Finding the shear strain between [010] and [001] at which TiO2 (Pbca) reaches a chosen minimum direct gap

Calculations with r2SCAN in GPAW 26.7.0 are used to find out which shear strain between [010] and [001] brings the minimum direct gap of TiO2 (Pbca) to 2.802 eV, to within 0.006 eV. Calculations can only be carried out at the following settings: 0, +1.8, +3.6 and +5.4 %.

The first run, at +3.6 %, gives 2.736 eV. This is lower than the target. To see which direction helps, a second run is made at +1.8 %, with a result of 2.696 eV. From the last two runs, a straight line would reach the target near +6.6 %. Since the nearest available setting is +5.4 %, the next run uses it and gives 2.799 eV. With this value inside the tolerance, the search is finished.